# Screening crystals of space group R3m for a desired transverse speed of sound

The question considered here is which of 11 crystals of space group R3m reaches a transverse speed of sound of 2.123 km/s to within 0.050 km/s. Calculations in UPET with PET-OMat-S+D3(BJ) address it, candidate by candidate.

For each candidate, the mean nearest-neighbour distance has been determined in previous calculations, as summarised in the table below.

| candidate | mean nearest-neighbour distance (Å) |
|---|---|
| Ga4InSbAs4 | 2.4965 |
| Ga2In3Sb2As3 | 2.5844 |
| InBSbP | 2.1825 |
| Al4As3P | 2.4167 |
| ZnAlSbTe | 2.6311 |
| YScN2 | 2.1378 |
| AlIn3Sb3As | 2.6411 |
| Mg2AsI | 2.6032 |
| Cd2TeSe | 2.6956 |
| Zn3CdSeS3 | 2.3813 |
| MgAlSbTe | 2.6915 |

Earlier results for crystals of space group R3m show that those with a larger mean nearest-neighbour distance mostly have a lower transverse speed of sound. This tendency guides the choice of candidates here.

The first candidate is Ga4InSbAs4, with a transverse speed of sound of 2.420 km/s.

The result is above the target, which points to a crystal with a larger mean nearest-neighbour distance. For Mg2AsI, with a mean nearest-neighbour distance of 2.6032 Å, the value obtained is 1.663 km/s.

The straight line defined by the last two results reaches the target at a mean nearest-neighbour distance of approximately 2.5384 Å. The next calculation is therefore made for Ga2In3Sb2As3, whose mean nearest-neighbour distance of 2.5844 Å is closest, and gives 2.094 km/s.

As this value is within the tolerance of the target, the search is concluded, and this crystal is the one sought.